The target is a maximum zone-centre phonon frequency without LO shift of 766.1 cm⁻¹, within 20.0 cm⁻¹, among 10 crystals that contain tin. Each candidate is calculated separately with SevenNet-l3i5 in SevenNet 0.13.0. The bulk modulus of the candidates, taken from earlier calculations, is listed below.

\begin{tabular}{lrr}
\hline
candidate & structure & bulk modulus (GPa) \\
\hline
NiCuAg2Sn4 & C2/m & 62.7 \\
ZnAl6SnN8 & Pm & 178.0 \\
Li2Sn2C3 & R3m & 82.6 \\
Ba3HfSn2O9 & P4/mmm & 145.6 \\
MgAl4SnO8 & C2/m & 162.9 \\
GeSnPb2 & P3m1 & 42.3 \\
Hf2Sn3O10 & R-3m & 158.2 \\
Ni2Cu3AgSn2 & Pm & 118.3 \\
Ba2MnSnO6 & P4/mmm & 127.9 \\
Ni2CuSn3 & R-3c & 97.5 \\
\hline
\end{tabular}

For crystals that contain tin, earlier results link a higher bulk modulus to a higher maximum zone-centre phonon frequency without LO shift in most cases, which guides the choice of candidate.

1. The first result, for NiCuAg2Sn4, is 183.8 cm⁻¹.
2. The value is too low, so MgAl4SnO8 is tried next for its higher bulk modulus of 162.9 GPa. It gives 650.4 cm⁻¹.
3. That is too low, so a crystal with a higher bulk modulus comes next: ZnAl6SnN8, with 178.0 GPa. It gives 754.4 cm⁻¹.

The search therefore ends here with the crystal sought.